The task is to find, among 14 phosphorus-doped crystals, the one with a substitution energy of 1.51 eV within 0.09 eV. Calculations with PBEsol in VASP treat the candidates one by one. The following table gives the change in volume per atom of each candidate from earlier calculations.

```
candidate    crystal structure                                                               defect  change in volume (%)
MgCd5Te3Se3               P3m1                                            P-doped, cell of 36 atoms                -2.073
KPt2S3                    R-3m                                            P-doped, cell of 24 atoms                 0.571
ZrSiS                     Cmme   P-doped, +1.6% biaxial strain in the (110) plane, cell of 24 atoms                 0.122
TaWN2                    P-6m2                                            P-doped, cell of 36 atoms                 2.695
Hg2TeS                     R3m                                            P-doped, cell of 28 atoms                -0.839
GeSn2Te2Se                P3m1                                            P-doped, cell of 24 atoms                -2.881
WN                     WC type                                            P-doped, cell of 36 atoms                 2.573
Rh3Pb2S2                  R-3m                                            P-doped, cell of 28 atoms                -0.281
Hf8N5                    P-4m2                                            P-doped, cell of 26 atoms                 3.824
FeNiAs4                   R-3m                                            P-doped, cell of 24 atoms                -0.989
Al4C3                     R-3m  P-doped, +1.5% biaxial strain in the (0001) plane, cell of 28 atoms                 2.070
Bi2Se                 I4_1/amd                                            P-doped, cell of 24 atoms                -0.860
MgCd3S4                 P2_1/m                                            P-doped, cell of 32 atoms                 0.033
Si7Ge                    P-42m  P-doped, −2.25% biaxial strain in the (001) plane, cell of 32 atoms                -0.349
```

Earlier results for phosphorus-doped crystals show that those with a larger change in volume per atom mostly have a higher substitution energy. This guides the choice of candidates.

The search starts with P-doped MgCd5Te3Se3, whose substitution energy comes out at 1.41 eV. That is too low, so the next candidate has a larger change in volume per atom: P-doped FeNiAs4, with a change in volume per atom of -0.989 %. It gives -0.04 eV. The step to P-doped FeNiAs4 goes the wrong way despite the rule of thumb. The change in volume per atom guides the search only roughly. Since the value lies below the target, the search picks P-doped Al4C3, whose change in volume per atom of 2.070 % is larger. It gives 1.52 eV. The crystal therefore fits the target, which ends the search.